Matching a target formation energy within crystals that contain tantalum

Goal: among 13 crystals that contain tantalum, find one whose formation energy is -2.97 eV/atom, allowing 0.10 eV/atom either way. We run r2SCAN in the unnamed plane-wave code for one candidate at a time.

Here is the mean nearest-neighbour distance of each candidate, taken from earlier calculations.

| candidate | mean nearest-neighbour distance (Å) |
|---|---|
| Ta2N (P-31m) | 2.1462 |
| TiTaNb2C4 (I-4m2) | 2.1980 |
| TiTaSi2 (R-3m) | 2.5448 |
| HfTa2C3 (Immm) | 2.2453 |
| ZrTa3Al2C2 (P3m1) | 2.3611 |
| TaAu (P4/nmm) | 2.8260 |
| Hf6Ta2Si2GeC (C2) | 2.6236 |
| Ta2Al3Co (R-3m) | 2.5921 |
| ZrTaC2 (P4/mmm) | 2.2838 |
| Ta3NbO10 (Cm) | 1.9291 |
| TaWMo2CN3 (P3m1) | 2.1612 |
| ZrTaC2 (P-3m1) | 2.2741 |
| KTaO3 (cubic perovskite) | 2.1578 |

Among crystals that contain tantalum, a larger mean nearest-neighbour distance has mostly gone together with a higher formation energy in earlier results, which helps guide the choice here.

The first candidate is TaWMo2CN3, and its formation energy comes out as -0.52 eV/atom. That is too high. The next candidate, Ta3NbO10, has a smaller mean nearest-neighbour distance (1.9291 Å) and gives -3.02 eV/atom. This is close enough to the target of -2.97 eV/atom, so the search ends with this crystal after two runs.